Finding the pressure at which BeTe (zinc blende) reaches a target band gap

Which pressure gives BeTe (zinc blende) a band gap of 2.465 eV? We accept results within 0.004 eV. The calculations use VASP with HSEsol. We did not relax the structures again. They had been relaxed with PBEsol before. The available settings are 0, 0.5, 1, 1.5 and 2 GPa. Runs at any other setting are not possible.

Our first calculation is at 0 GPa. It yields 2.549 eV.

We started at an extreme setting. The value there is too high. This leaves settings on one side only. Next comes 1 GPa, with a result of 2.507 eV.

We draw a straight line through the last two results. It meets the target near 2.00 GPa. We run at 2 GPa, the closest setting, and get 2.467 eV.

It is within the tolerance. So three runs were enough to reach the target.